**Biaxial strain in the (10-10) plane needed to reach a target mean nearest-neighbour distance in ZnS (wurtzite)**

We look for the biaxial strain in the (10-10) plane at which the mean nearest-neighbour distance of ZnS (wurtzite) equals 2.3417 Å, allowing a tolerance of 0.0003 Å. The answer comes from calculations with Stillinger-Weber in LAMMPS. The data set covers the settings -0.75, 0, +0.75 and +1.5 % and no others.

Run one is made at 0 %. It gives 2.3408 Å.

The value so far is too low. Since stretching a crystal usually moves its atoms apart, the next setting to try is +1.5 %, which gives 2.3417 Å.

This meets the target within the tolerance, and the search stops after two runs.